Which of the 9 crystals that contain zinc has a minimum direct gap within 0.1 eV of 3.5 eV? I calculated the candidates in turn with revPBE+D3(BJ), using CP2K 2026.2. Structural relaxation was carried out separately, with PBE, prior to these calculations. The candidates and their known mean atomic masses are as follows.

| candidate | structure | mean atomic mass (u) |
|---|---|---|
| MgZnIn4O8 | F-43m | 48 |
| Mg5ZnO6 | C2/m | 24 |
| MgZnCd2Te4 | Cm | 103 |
| Mg7ZnO8 | P2/m | 23 |
| ZnCdSe2 | R3m | 84 |
| Zn3CdO4 | Pm | 47 |
| Mg6ZnO7 | R-3m | 23 |
| CaZn3O4 | Pm | 38 |
| SrZnTeO | Cmcm | 74 |

Earlier results for crystals that contain zinc show that those with a higher mean atomic mass mostly have a smaller minimum direct gap, and this is used to guide the choice of candidates.

The calculation for CaZn3O4, the first candidate, gives 1.4 eV.

The value is too low. Moving to a lower mean atomic mass, the next candidate was Mg7ZnO8, with 23 u, and it gave 3.7 eV.

A linear estimate from the last two points places the target near a mean atomic mass of 24 u. The closest remaining candidate is Mg5ZnO6, at 24 u, which yielded 3.5 eV.

This crystal is accordingly the one that was being looked for, and no further candidates need to be examined.